The question here is at which share of Al replaced by In the density of GaAlP2 (Pm) reaches 4.3 g/cm³, within 0.1 g/cm³. I answer it with calculations using PBEsol in VASP 6.6.1. The calculations can be set up at 0, 25, 50, 75 and 100 %, and at no other settings.

At 25 % the result is 3.6 g/cm³.

That is too low. With one run it is not yet clear which way to go, so a second run is made at 75 %. It gives 4.2 g/cm³.

The result is within the tolerance, so no further runs are needed. The search took two runs in total.